This run series determines the biaxial strain in the (001) plane at which the density of Hf2TiVO8 (Cm) reaches 5.88 g/cm³, within 0.02 g/cm³. Each run is a PBEsol calculation in VASP 6.6.1. The available settings are limited to 0, +1.2, +2.4 and +3.6 %.

A first calculation is made at 0 %. It returns 6.19 g/cm³. The value so far is too high. Since stretching a crystal usually lowers its density, the next setting is taken from the side this points to. That setting is +1.2 %. It gives 6.08 g/cm³. A straight line through the last two runs reaches the target at about +3.4 %. The nearest available setting is +3.6 %. The run at +3.6 % gives 5.88 g/cm³. This meets the tolerance. The workflow ends the search.

The following table summarizes every run. Rows follow the order in which the runs were made.

```
strain (%)  density (g/cm³)
0                      6.19
1.2                    6.08
3.6                    5.88
```